This search concerns AlAgTe2 (P3m1). We want the share of Ag replaced by Li at which its mean nearest-neighbour distance is 2.7430 Å, within 0.0003 Å. All runs use PET-OMAD-S in UPET. Only the settings 0, 33.3, 66.7 and 100 % can be used for the runs.

First we calculate at 100 %. This gives 2.7435 Å. The first setting was at the edge of the range. Its result is too high. The remaining settings all lie on one side of it. Next comes 33.3 %, which gives 2.7349 Å. The results at 33.3 % and 100 % bracket the target. Next we run at 66.7 %, between the two. It gives 2.7422 Å. Settings 66.7 % and 100 % sit next to each other. The target 2.7430 Å falls between their results. Neither is close enough. The nearer one is 100 %, with 2.7435 Å. Drawing a line between them, we reach the target at about 87 %.